For AgGaS2 (I-42d), the band gap should reach 2.150 eV, within 0.010 eV. The task is to find the thickness of a film with (110) faces at which this happens. Each run is an r2SCAN calculation in VASP. We were limited to runs at 6, 8, 10 and 12 Å.

The first calculation is at 6 Å. The result is 2.357 eV. A value above the target at the end of the range leaves only one direction open. The run with 10 Å comes next and gives 2.098 eV. The target is bracketed by the runs at 6 Å and 10 Å. A run in between, at 8 Å, gives 2.147 eV. The target of 2.150 eV is met within the tolerance. The search took three runs.

All runs are collected in the following table. They appear in the order in which they were done.

\begin{tabular}{lr}
\hline
thickness (Å) & band gap (eV) \\
\hline
6 & 2.357 \\
10 & 2.098 \\
8 & 2.147 \\
\hline
\end{tabular}